We ask which of 10 crystals of space group P1 has a band gap of 1.4 eV, within 0.1 eV. We compute the band gap for one candidate at a time with LDA in VASP 6.6.1. The following table lists the volume per atom of every candidate from earlier calculations.

| candidate | volume per atom (Å³) |
|---|---|
| ZrSi2GeN4O2 | 13.4 |
| Zr3HfTe2S2O4 | 16.3 |
| K2Li8TaNbO10 | 10.3 |
| Ba4Se3S5 | 28.7 |
| Li4TeSeO6 | 11.3 |
| Cs2Zn2B2AsP3O16 | 13.9 |
| Cs8Mg4SbAs3I4 | 40.7 |
| Li4SiGe3O10 | 11.8 |
| Li4Si3GeO10 | 11.3 |
| SrCa3Zn2W2O12 | 11.5 |

Among crystals of space group P1, those with a larger volume per atom mostly have a smaller band gap, according to earlier results. The search uses this trend.

Li4Si3GeO10 is calculated first. The result is 4.6 eV. Since the value is above the target, we try Ba4Se3S5, with a larger volume per atom of 28.7 Å³. This gives 0.9 eV. The result is too low. We therefore pick a crystal with a smaller volume per atom: Zr3HfTe2S2O4, at 16.3 Å³. It gives 1.4 eV. The search is complete after three runs, as this crystal meets the target within the tolerance.